### Finding the biaxial strain in the (110) plane that gives Si (diamond) the wanted band gap

To find the biaxial strain in the (110) plane that brings the band gap of Si (diamond) to 0.53 eV, within a tolerance of 0.01 eV, a sequence of PBE calculations was run with PySCF. The geometries entering these calculations stem from an earlier relaxation with PBEsol. Because runs can be performed only at 0, +1.2, +2.4 and +3.6 %, the discussion that follows is confined to these settings.

The search begins at 0 %, where the result is 0.64 eV. A value that is too high at the very end of the range leaves only the settings on one side to be tried, and the search accordingly moved to +1.2 %, where the result was 0.54 eV. This lies within the tolerance, and the search ended there.